Among 11 point defects in crystals that contain oxygen, a crystal with a substitution energy of 4.36 eV, within 0.10 eV, is sought. Each substitution energy comes from an r2SCAN calculation in GPAW 26.7.0, done one candidate after another.

Each candidate's change in volume per atom, known from earlier calculations, is given in the following table.

```
candidate,crystal structure,defect,change in volume (%)
ZnCdO2,R3m,"Cl-doped, cell of 28 atoms",3.74
ZnO,wurtzite,"Ta-doped, cell of 36 atoms",4.85
Zr3TiO8,I-42m,"F-doped, cell of 24 atoms",1.41
YBiO4,I4_1/amd,"Pb-doped, cell of 24 atoms",0.24
BaAl2O4,P6_322,"S-doped, cell of 42 atoms",4.26
Al6O,R-3m,"F-doped, cell of 28 atoms",1.02
ZrSO,P4/nmm,"As-doped, cell of 24 atoms",1.15
MgZn2O3,R3,"In-doped, cell of 24 atoms",3.69
TiO2,Fd-3m,"Ge-doped, cell of 24 atoms",-1.64
Zr3GeO8,I-42m,"Ta-doped, cell of 24 atoms",-0.42
SnSiO4,P-42_1m,"Bi-doped, cell of 24 atoms",3.47
```

For point defects in crystals that contain oxygen, earlier results indicate that the substitution energy is mostly lower where the change in volume per atom is larger, which informs the choice of candidate.

For the first candidate, As-doped ZrSO, the result is 2.93 eV.

Since the result is too low, Ta-doped Zr3GeO8 is chosen for its smaller change in volume per atom (−0.42 %). It gives 3.43 eV.

Too low. Next comes Ge-doped TiO2, whose change in volume per atom is smaller at −1.64 %, and it gives 4.47 eV.

The search ends without a match. Based on the results so far and the rule guiding the search, the wanted crystal should have a change in volume per atom between −1.64 % and −0.42 %, but none of the untried candidates falls in that range. The closest result was that of Ge-doped TiO2, at 4.47 eV.